### Matching a desired density of states near the Fermi level within crystals that contain niobium

This study searches 11 crystals that contain niobium for a density of states near the Fermi level of 0.8 states/eV per atom within 0.1 states/eV per atom. Each candidate is evaluated in turn with PBEsol as implemented in Quantum ESPRESSO.

The table below gives the mean nearest-neighbour distance of each candidate, taken from previous calculations.

```
candidate   structure  mean nearest-neighbour distance (Å)
TiTaNbRu3        P4mm                                2.654
NbW2Si5Ge        I4mm                                2.620
NbMoCN           Pmm2                                2.182
NbCo2Ag       Heusler                                2.579
HfNb2MoN4        Pmm2                                2.184
Zr2TaNbN4        Pmm2                                2.208
NbFePb2O6      P4/mmm                                2.108
Zr3Nb3SnSb         R3                                2.771
NbMo4            R-3m                                2.663
NbCrGe          P-62m                                2.499
LiNbNCl         P-6m2                                2.297
```

Previous results for crystals that contain niobium reveal a positive correlation: those with a larger mean nearest-neighbour distance mostly exhibit a higher density of states near the Fermi level. This informs the order of evaluation.

LiNbNCl is calculated first and gives 0.5 states/eV per atom.

As this falls short of the target, a crystal with a larger mean nearest-neighbour distance is chosen next: NbCrGe, with 2.499 Å, which gives 0.6 states/eV per atom.

The result is below the target, so TiTaNbRu3, with a larger mean nearest-neighbour distance of 2.654 Å, is calculated next and gives 0.8 states/eV per atom.

This crystal therefore meets the criterion of 0.8 states/eV per atom, and the search concludes after three runs.